# Screening crystals with the zinc-blende structure for a target effective electron mass

To find which of 8 crystals with the zinc-blende structure reaches an effective electron mass of 0.331 mₑ (within 0.009 mₑ), candidates were run one by one with PBE in FLEUR MaX-R8.1. Relaxation of the crystal structures had been carried out with PBEsol beforehand. Below are the candidates with their band gap, obtained in earlier calculations.

```
candidate	band gap (eV)
BeSe	2.6
ZnS	2.2
ZnSe	1.4
AlP	1.6
ZnO	0.7
AlAs	1.5
BP	1.2
ZnTe	1.3
```

Guided by earlier results for crystals with the zinc-blende structure, where a larger band gap mostly came with a larger effective electron mass, the search picks candidates accordingly.

1. The first candidate is ZnO, and its effective electron mass comes out as 0.133 mₑ.
2. Too low. Moving to a larger band gap, the next candidate is AlP (1.6 eV), which gives 0.329 mₑ.

This is the crystal the search was looking for, so it ends here.